We require a crystal, from 15 point defects in crystals that contain selenium, whose change in volume per atom is -1.541 % (tolerance 0.300 %). Each candidate is calculated in turn with CP2K 2026.2 at the rev-vdW-DF2 level. Earlier calculations give the following values of distance to the site's neighbours for the candidates.

| candidate | crystal structure | defect | mean distance to neighbours (Å) |
|---|---|---|---|
| TaMoSe4 | P-6m2 | Nb-doped, cell of 24 atoms | 2.61 |
| Pt3Se4S2 | P3m1 | Cl-doped, cell of 36 atoms | 2.61 |
| Pt3Se5S | P3m1 | 20% Sb | 2.66 |
| ZrTeSe | P-6m2 | 25% As | 2.63 |
| WMoSe3S | P3m1 | 25% Nb | 2.59 |
| TaMo3Se2S6 | Pm | 8.33% As | 2.61 |
| TaWSeS3 | P3m1 | Sb-doped, cell of 24 atoms | 2.81 |
| PtSeS | P-3m1 | Ga-doped, cell of 24 atoms | 2.55 |
| NbWSe4 | P-6m2 | Ta-doped, cell of 24 atoms | 2.59 |
| MoSeS | P6_3mc | I-doped, +1.5% biaxial strain in the (0001) plane, cell of 24 atoms | 2.82 |
| InSe | R3m | 25% Pd | 2.74 |
| TaTeSe | P-6m2 | Bi-doped, cell of 24 atoms | 3.08 |
| TaWSe2S2 | P-6m2 | Bi-doped, cell of 24 atoms | 2.97 |
| Nb2Mo2Se3S5 | P3m1 | 16.7% Sb | 3.04 |
| ZrHfTa2Se8 | P2/m | 12.5% As | 2.63 |

The selection draws on earlier results for point defects in crystals that contain selenium, in which a larger distance to the site's neighbours has mostly been accompanied by a larger change in volume per atom.

1. Nb2Mo2Se3S5 with 16.7% Sb was calculated first and gives 0.762 %.
2. Since the value is too high, the search moves to a smaller distance to the site's neighbours and takes Bi-doped TaWSe2S2 (2.97 Å), which yields 1.766 %.
3. Bi-doped TaWSe2S2 went the wrong way, against the expected trend. Evidently the distance to the site's neighbours does not decide the matter alone. Being too high, this points towards a smaller distance to the site's neighbours. The candidate Sb-doped TaWSeS3, with a distance to the site's neighbours of 2.81 Å, gives 2.579 %.
4. Sb-doped TaWSeS3 departs from the rule of thumb, its result lying further from the target, so the distance to the site's neighbours alone is an imperfect guide. Since the value is too high, the search moves to a smaller distance to the site's neighbours and takes Ga-doped PtSeS (2.55 Å), which yields -1.577 %.

That matches the target of -1.541 %, so this is the crystal being looked for.